Searching crystals of space group P4/mmm that contain chlorine for a wanted band gap

Which of 11 crystals of space group P4/mmm that contain chlorine has a band gap of 1.1 eV, within 0.1 eV? We calculate the band gap for one candidate at a time with PBE in CP2K 2026.2. Before these calculations, the structures were relaxed with a different method, PBEsol.

The mean atomic mass of each candidate is already known and is listed below.

\begin{tabular}{lr}
\hline
candidate & mean atomic mass (u) \\
\hline
K2LiInCl6 & 41 \\
Y2PCl3 & 53 \\
Rb4HCl3 & 56 \\
Rb2LiInCl6 & 51 \\
NaLiCl2 & 25 \\
Cs2NaSbCl6 & 62 \\
CsTlGe2Cl6 & 70 \\
Cs2LiInCl6 & 60 \\
Cs2GaAgCl6 & 66 \\
LiInTl2Cl6 & 74 \\
Li4BrCl3 & 27 \\
\hline
\end{tabular}

Within crystals of space group P4/mmm that contain chlorine, earlier results show the mean atomic masses and band gaps mostly moving in opposite directions, with a higher mean atomic mass usually meaning a smaller band gap. This is what guides our choice.

Our first choice is K2LiInCl6. Its band gap is 1.3 eV.

To bring the result down, we choose Rb2LiInCl6, whose mean atomic mass is higher at 51 u. The calculation gives 1.1 eV.

With this result inside the tolerance, the search has found its crystal after two runs.